Question: at which pressure does the lattice parameter c of TiPtTe4 (P2/m) reach 6.62 Å, within 0.01 Å? Answered with PBE+D3(BJ) calculations in VASP. Calculations can be done at 0, 2, 4 and 6 GPa only.

Starting at 6 GPa, the result is 6.44 Å. The last result is too low, and pressure usually shortens the lattice parameters. The next run therefore uses 2 GPa and gives 6.63 Å. That lies close enough to the target of 6.62 Å, and the search stops here after two runs. By interpolation, 6.62 Å exactly would fall at about 2.21 GPa.